## Choice of pressure for a set density of FeCo3Si2 (C2/m)

This entry seeks the pressure at which FeCo3Si2 (C2/m) has a density of 7.782 g/cm³. A deviation of 0.010 g/cm³ is accepted. The runs use PBEsol in the unnamed plane-wave code. Each run must use one of the settings 0, 2.5, 5, 7.5 and 10 GPa.

Starting at 0 GPa gives a value of 7.585 g/cm³. It is known that pressure raises the density. The value reached so far is too low. The next run therefore uses 2.5 GPa. Its result is 7.665 g/cm³. The last two runs define a straight line. It meets the target at about 6.2 GPa. At 5 GPa, the nearest setting, the value is 7.752 g/cm³. The value moved toward the target without reaching it. The next setting is 10 GPa. It yields 7.897 g/cm³. The results at 5 GPa and 10 GPa bracket the target. A run at 7.5 GPa lies between them. Its value is 7.818 g/cm³. The settings 5 GPa and 7.5 GPa are neighbours among those available. The target of 7.782 g/cm³ lies between their results. Neither result is within the tolerance. The closer of the two is 5 GPa, with 7.752 g/cm³. A straight line between the two results reaches the target at about 6.1 GPa.

All runs described above appear in the following table. They are given in the order of execution.

| pressure (GPa) | density (g/cm³) |
|---|---|
| 0 | 7.585 |
| 2.5 | 7.665 |
| 5 | 7.752 |
| 10 | 7.897 |
| 7.5 | 7.818 |